**Dependence of the volume per atom of Pb2SeS (P4/mmm) on the biaxial strain in the (001) plane**

Calculations with PBE, performed in VASP, are used to find the biaxial strain in the (001) plane at which Pb2SeS (P4/mmm) has a volume per atom of 28.0 Å³, allowing a deviation of 0.1 Å³. Calculations are available only at the settings -2.4, -1.2, 0, +1.2 and +2.4 %.

The first run, at 0 %, gives 28.6 Å³. At this stage the value was too high. It is known that stretching a crystal usually gives it more volume. The search therefore turned to -1.2 %, and the result was 28.0 Å³. The result falls within the tolerance, which ends the search after two runs.